**Matching a wanted band gap within a set of crystals that contain indium**

Which of 11 crystals that contain indium has a band gap of 1.571 eV, within 0.060 eV? We calculate the band gap one candidate at a time with PBE in the unnamed plane-wave code.

For each candidate, the formation energy from earlier calculations is listed here.

\begin{tabular}{lr}
\hline
candidate & formation energy (eV/atom) \\
\hline
Sc3AlInN5 (R3m) & -1.2301 \\
InCu6Sn (Pmm2) & 0.2635 \\
Ga2InAs2P (P3m1) & -0.2919 \\
InHF (half-Heusler) & -0.6591 \\
AlGa2In2P5 (I-4m2) & -0.3734 \\
GaIn4As5 (I-4m2) & -0.2482 \\
Ga3In2N5 (R-3m) & 0.2115 \\
AlGa4In7As12 (P1) & -0.2681 \\
TaInO4 (Cmmm) & -2.2915 \\
AlGa2In3P6 (Cm) & -0.3423 \\
Sc3GaIn2N6 (R3) & -0.8362 \\
\hline
\end{tabular}

Earlier results for crystals that contain indium show that those with a higher formation energy mostly have a smaller band gap. We use this to guide the choice.

1. For Ga3In2N5, the first crystal calculated, the band gap is 0.341 eV.
2. That's too low, so next is a crystal with a lower formation energy: Sc3GaIn2N6, at −0.8362 eV/atom. It gives 1.575 eV.

This crystal meets the target, and the search ends after two runs.